To find the strain along [100] under uniaxial stress at which TaVO5 (Cm) attains a minimum direct gap of 1.697 eV, within 0.006 eV, we performed a series of PBEsol calculations with Quantum ESPRESSO 7.5. Since runs are possible only at 0, +1.5, +3 and +4.5 %, the answer is restricted to these values.

At 0 %, the initial run gives 1.788 eV. With the first run at the edge of the range giving too high a value, the search could continue in one direction only, and the run at +3 % then gave 1.700 eV. The result is thus within the tolerance, and the search concluded after two runs in total.